Which of 13 films that contain germanium reaches a minimum direct gap of 3.8 eV, within 0.1 eV? We compute candidates one by one using PBE in CP2K 2026.2. The table lists the mean nearest-neighbour distance of every candidate, taken from earlier calculations.

<table>
<tr><th>candidate</th><th>crystal structure</th><th>film</th><th>mean nearest-neighbour distance (Å)</th></tr>
<tr><td>TiGe2O6(001)</td><td>C2</td><td>5.9 Å</td><td>1.72</td></tr>
<tr><td>GeSnO4(100)</td><td>Cmmm</td><td>12.9 Å</td><td>1.94</td></tr>
<tr><td>Ge6Sb2N4O3(110)</td><td>–</td><td>9 Å, Sb at the surface</td><td>1.93</td></tr>
<tr><td>HfGeO4(001)</td><td>I4_1/a</td><td>5.2 Å</td><td>1.85</td></tr>
<tr><td>SiGeO4(100)</td><td>P-42_1m</td><td>4.4 Å</td><td>1.68</td></tr>
<tr><td>Si2GeN4(010)</td><td>P2_1/m</td><td>5.9 Å</td><td>1.70</td></tr>
<tr><td>Ge2TeS(010)</td><td>Cm</td><td>4.0 Å</td><td>2.53</td></tr>
<tr><td>Si3Ge2C(11-20)</td><td>P3m1</td><td>3.6 Å</td><td>2.09</td></tr>
<tr><td>GeO2(0001)</td><td>P3_221</td><td>11.4 Å</td><td>1.76</td></tr>
<tr><td>Si2Ge2AsN3O2(100)</td><td>–</td><td>10 Å, As at the surface</td><td>1.76</td></tr>
<tr><td>SiGe2C(11-20)</td><td>P3m1</td><td>7.2 Å</td><td>2.07</td></tr>
<tr><td>Si2Ge2PN3O2(100)</td><td>–</td><td>10 Å, P at the surface</td><td>1.74</td></tr>
<tr><td>Si4GeC(11-20)</td><td>P3m1</td><td>3.6 Å</td><td>2.05</td></tr>
</table>

Earlier results for films that contain germanium show that those with a larger mean nearest-neighbour distance mostly have a smaller minimum direct gap. This guides the choice of candidates.

1. GeO2(0001) goes first, with a minimum direct gap of 3.6 eV.
2. Below target, so a smaller mean nearest-neighbour distance is next: Si2Ge2PN3O2(100) (1.74 Å) gives 1.9 eV.
3. This does not fit the rule of thumb: Si2Ge2PN3O2(100) lands further from the target. Other things besides the mean nearest-neighbour distance matter, so we keep searching. We need a higher value and turn to SiGeO4(100), with a smaller mean nearest-neighbour distance of 1.68 Å. It returns 3.7 eV.

This crystal is the one the search looks for, so it stops here.